This entry identifies which of 11 crystals of four elements has an effective electron mass of 0.39 mₑ, within 0.07 mₑ. It calculates the effective electron mass for one candidate at a time with LAK in VASP. The calculations use crystal structures relaxed beforehand with another method, LDA. The table below lists the band gap for each candidate, taken from earlier calculations.

```
candidate,band gap (eV)
TaAlSi2O8 (I-4m2),4.770
LuTaSi2O8 (I-4m2),4.250
CsLiPb2Cl6 (P4/mmm),2.103
NaLaSn2O6 (Pmm2),3.025
YTaSi2O8 (I-4m2),4.236
BaSrHf2O6 (P4/mmm),4.565
Li2Bi2Se3S (Imm2),0.864
Sc2AlInO6 (R3),4.723
Ba2ZrTiO6 (P4/mmm),2.956
ScTaSi2O8 (I-4m2),4.507
Li4Zn4AsP3 (P-43m),1.652
```

The search relies on a trend from earlier results for crystals of four elements: where the band gap is larger, the effective electron mass is mostly larger as well. The search starts with ScTaSi2O8, whose effective electron mass comes out at 1.86 mₑ. Too high. A candidate with a smaller band gap follows, namely Li4Zn4AsP3 at 1.652 eV, and yields 0.31 mₑ. The last two results, joined by a straight line, point to a band gap of about 1.799 eV. CsLiPb2Cl6 (2.103 eV) lies nearest and gives 0.66 mₑ. The search ends without a match. The results so far and the rule that guides the search place the wanted crystal at a band gap between 1.652 eV and 2.103 eV, but no untried candidate falls in that range. The closest result belongs to Li4Zn4AsP3, at 0.31 mₑ.